**A target band gap among crystals that contain nitrogen**

I wanted one of 11 crystals that contain nitrogen with a band gap of 1.5 eV, within 0.2 eV. The candidates were calculated one by one with r2SCAN+D3(BJ) in the unnamed plane-wave code. The structures themselves come from an earlier relaxation with r2SCAN, not with the method used here.

The table lists the mean atomic mass of each candidate, which was known beforehand:

```
candidate	structure	mean atomic mass (u)
In5P3N2	R3m	69.5
La3Ti2N3O4	I-4m2	51.5
Ti6NO	P-31c	39.7
Na3V6N11	P4bm	26.4
ZrTi2VN4	C2/m	36.7
SiGeN2O	P2_1	28.9
Al4Ga2As3P2N	Cm	45.7
Sc3AlGa2N6	Cm	32.1
ZrHf2TiN4	C2/m	69.0
La3Ta2N3O4	I-4m2	73.7
Si2N2O	Cmc2_1	20.0
```

Looking at earlier results for crystals that contain nitrogen, those with a higher mean atomic mass tend to have a smaller band gap. I used that to pick candidates.

The first candidate is SiGeN2O, and its band gap comes out at 4.5 eV.

Too high. Moving to a higher mean atomic mass, the next candidate is La3Ti2N3O4 (51.5 u), which gives 1.4 eV.

It's within the tolerance, so this is the one. Total: two runs.